Screening crystals that contain carbon by mean nearest-neighbour distance

Which of 10 crystals that contain carbon has a mean nearest-neighbour distance of 2.182 Å, within 0.020 Å? The mean nearest-neighbour distance is calculated with PBEsol in GPAW, one candidate at a time. Known mean atomic mass of the candidates:

| candidate | structure | mean atomic mass (u) |
|---|---|---|
| TiTaAlC | P6_3mc | 67 |
| Pt2GeCO2 | Pc | 84 |
| Ta3V2WC6 | P-6 | 75 |
| RuWCN | P-6m2 | 78 |
| VSi2SnC2 | P3m1 | 42 |
| NaCNO | R3m | 16 |
| Lu3InC | Pm-3m | 130 |
| W3SiC4 | P-43m | 78 |
| Ta2SiC | R-3m | 100 |
| NbWSiC | R3m | 79 |

The choice is guided by earlier results for crystals that contain carbon: where the mean atomic mass is higher, the mean nearest-neighbour distance is mostly larger as well. The search starts with Lu3InC, which gives 2.553 Å. Above the target. Pt2GeCO2 has a lower mean atomic mass, 84 u, and gives 1.744 Å. Linear estimate: a mean atomic mass of about 109 u. Nearest remaining candidate: Ta2SiC, at 100 u. Result: 2.311 Å. The search for 2.182 Å ends without a match. Results so far and the search rule point to a mean atomic mass between 84 u and 100 u. None of the remaining candidates lies there. Of all three runs, the one for Ta2SiC came closest, at 2.311 Å.